Among 9 crystals with the antifluorite structure, we want one whose lattice parameter a is 6.72 Å, within 0.04 Å. The lattice parameter a comes from PET-MAD-S 1.6+D3(BJ) calculations in UPET, one crystal at a time. Below is the mean atomic mass of each candidate. These values are already known.

```
candidate  mean atomic mass (u)
Rb2S                       67.7
Mg2Ge                      40.4
Rb2O                       62.3
Mg2Sn                      55.8
K2S                        36.8
Mg2Si                      25.6
Li2Te                      47.2
K2O                        31.4
Mg2C                       20.2
```

For crystals with the antifluorite structure, earlier results show that a higher mean atomic mass mostly goes with a larger lattice parameter a. We use this to pick the next candidate. First we calculate Mg2C. Its lattice parameter a is 5.40 Å. The value is below the target. So the next crystal should have a higher mean atomic mass. Mg2Sn has 55.8 u, and it gives 6.71 Å. This is the crystal we were looking for.